I looked for the share of Te replaced by S at which SrTe (rock salt) has a density of 4.193 g/cm³, within 0.070 g/cm³. The runs used PBEsol+D3(BJ) in GPAW. The calculations can only be done at 0, 25, 50, 75 and 100 %, so those are the values to pick from.

The first run, at 50 %, gave 4.572 g/cm³. That was above the target, and one run can't show the direction. A second run at 25 % gave 4.886 g/cm³. A linear estimate from the last two runs puts the target near 80 %. I used 75 %, the closest setting available. The result was 4.235 g/cm³. This lies within the tolerance of the target. The search took three runs.